Using PBEsol in the unnamed code, we look for the strain along [0001] under uniaxial stress at which the volume per atom of B2PN (P3m1) equals 8.882 Å³ to within 0.010 Å³. Keep in mind that calculations are available only at 0, +1, +2 and +3 %, so the answer has to be one of these settings.

At 0 %, the first calculation yields 8.687 Å³. So far the result is too low. Recall that stretching a crystal usually gives it more volume. Following that, we try +1 % next and obtain 8.755 Å³. A straight line through the last two runs reaches the target at about +2.9 %. The nearest available setting is +3 %, which gives 8.886 Å³. This meets the target of 8.882 Å³ within the tolerance, so no further runs are needed.